### A search of point defects in crystals that contain arsenic for a specified change in volume per atom

Among 11 point defects in crystals that contain arsenic, we look for a change in volume per atom of 1.263 %, within 0.100 %, by computing one candidate at a time with MACE-MPA-0 in MACE.

Earlier calculations provide the distance to the site's neighbours of each candidate, listed in the following table.

\begin{tabular}{lrrr}
\hline
candidate & crystal structure & defect & mean distance to neighbours (Å) \\
\hline
Ga2AsN & Cm & 25\% Si & 2.4030 \\
AlGa3In2As6 & P3m1 & Hg-doped, cell of 48 atoms & 2.6574 \\
CuAsS & Pnma & Pb-doped, cell of 48 atoms & 2.7408 \\
Al2AsP & P-4m2 & Ga-doped, cell of 32 atoms & 2.4354 \\
Al3InAs4 & P-43m & Sn-doped, cell of 32 atoms & 2.6824 \\
AlIn2As3 & P3m1 & Sn-doped, cell of 24 atoms & 2.7426 \\
Al5As2P3 & R3m & Sb-doped, cell of 30 atoms & 2.6186 \\
Al5InAs6 & P-3m1 & P-doped, cell of 36 atoms & 2.5711 \\
In2AsP & P-4m2 & 12.5\% Sn & 2.7623 \\
LaOs4As12 & Im-3 & Mo-doped, cell of 34 atoms & 2.5175 \\
Al3GaSbAs2P & Pm & Zn-doped, cell of 32 atoms & 2.5098 \\
\hline
\end{tabular}

We select candidates using earlier results for point defects in crystals that contain arsenic, in which a larger distance to the site's neighbours mostly accompanies a larger change in volume per atom.

1. For P-doped Al5InAs6, the first candidate, the calculation gives -0.789 %.
2. This is too low, so we turn to a crystal with a larger distance to the site's neighbours: In2AsP with 12.5% Sn, with a distance to the site's neighbours of 2.7623 Å, gives 1.279 %.

This crystal is therefore the one we look for, and the search ends.